Matching a wanted ionisation energy among films with (110) faces

Among 11 films with (110) faces, one is sought whose ionisation energy is 5.78 eV, within 0.08 eV. Each candidate is calculated in turn, using WC in Quantum ESPRESSO 7.5. These calculations start from structures relaxed with PBEsol.

The following table collects known values. It lists the band gap of each candidate, as found in earlier calculations.

| candidate | crystal structure | film | band gap (eV) |
|---|---|---|---|
| Zr3W2O10(110) | – | 7 Å, W at the surface | 0.31 |
| Si(110) | diamond | 5.8 Å, H-capped | 1.39 |
| SiO2(110) | rutile | 5.9 Å | 4.11 |
| ZrO2(110) | – | 7 Å, Zr at the surface | 3.26 |
| AlSb(110) | zinc blende | 15.2 Å | 0.47 |
| Y2Si2O7(110) | C2/m | 16.1 Å | 4.31 |
| AlN(110) | zinc blende | 9.3 Å | 2.60 |
| Cs2PtI2Br4(110) | – | 8 Å, I at the surface | 0.90 |
| Sc4AlN5(110) | C2/m | 8.8 Å | 0.69 |
| Cs2PtBr6(110) | – | 8 Å, Br at the surface | 1.64 |
| GaAlN2(110) | – | 8 Å, Al at the surface | 0.98 |

The choice is guided by earlier results. For films with (110) faces, those with a larger band gap mostly show a higher ionisation energy.

The first candidate is Y2Si2O7(110). Its ionisation energy comes out as 6.36 eV. Since this is too high, ZrO2(110) is chosen next. Its band gap, 3.26 eV, is smaller. It gives 5.87 eV. On a straight line through the last two points, the target lies at a band gap of about 3.07 eV. AlN(110), with 2.60 eV, is nearest among those left. Its result is 5.73 eV. So this crystal meets the target of 5.78 eV. The search stops.